Screening crystals of space group R3m by volume per atom

The target is a volume per atom of 17.37 Å³, within 0.60 Å³, among 13 crystals of space group R3m. Each candidate's volume per atom is calculated in turn with r2SCAN+D4 in the unnamed plane-wave code. The mean atomic mass of each candidate is already known and is listed below.

\begin{tabular}{lr}
\hline
candidate & mean atomic mass (u) \\
\hline
In2TeS & 97.3 \\
CdHgS2 & 94.3 \\
Hg2AsI & 150.8 \\
GaBAs2 & 57.6 \\
BiSbTe3 & 142.7 \\
AgBiPI & 118.7 \\
BiSbSe3 & 113.5 \\
InS & 73.4 \\
AgBiAsI & 129.7 \\
RbBrO3 & 42.7 \\
Cd5SeS4 & 76.9 \\
RbLiBrF & 47.8 \\
Bi2TeSeS & 131.3 \\
\hline
\end{tabular}

Among crystals of space group R3m, a higher mean atomic mass has mostly gone with a larger volume per atom in earlier results. That guided the choice here.

I started with BiSbTe3. Its volume per atom comes out as 34.18 Å³. Too high. I moved to a lower mean atomic mass with RbLiBrF (47.8 u), which gives 22.26 Å³. The value is too high, so a lower mean atomic mass is needed. RbBrO3, at 42.7 u, gives 17.63 Å³. This crystal is the one being sought, so the search ends after three runs.